Let's search 10 crystals of two elements for one whose mean nearest-neighbour distance comes to 2.013 Å, within 0.040 Å, calculating one candidate at a time with AM05 in Quantum ESPRESSO. Each candidate comes with a known mean atomic mass:

```
candidate          mean atomic mass (u)
ZnTe (wurtzite)                   96.49
CsF (rock salt)                   75.95
YZn5 (P6/mmm)                     69.30
LiAg (CsCl type)                  57.41
PtSn2 (fluorite)                 144.17
Hf5Si3 (P6_3/mcm)                122.09
WO3 (ReO3 type)                   57.96
CO2 (P3_121)                      14.67
Ni3N (P6_322)                     47.52
ZnAu (CsCl type)                 131.18
```

Earlier results for crystals of two elements show that those with a higher mean atomic mass mostly have a larger mean nearest-neighbour distance, so we use that to choose.

The search opens with Hf5Si3, with a mean nearest-neighbour distance of 2.697 Å. The value is too high. A crystal with a lower mean atomic mass is taken next, WO3 (57.96 u), and gives 1.906 Å. Taking a straight line through the last two results, the target lands at a mean atomic mass near 66.63 u, so we try YZn5, at 69.30 u, and get 2.621 Å. Between 57.96 u and 69.30 u: that's the mean atomic mass the wanted crystal should have, judging by the results and the rule we followed. Unfortunately, none of the untried candidates has a mean atomic mass in that interval, so there's nothing left to pick. Of the three runs we made, the one that got nearest was for WO3, at 1.906 Å.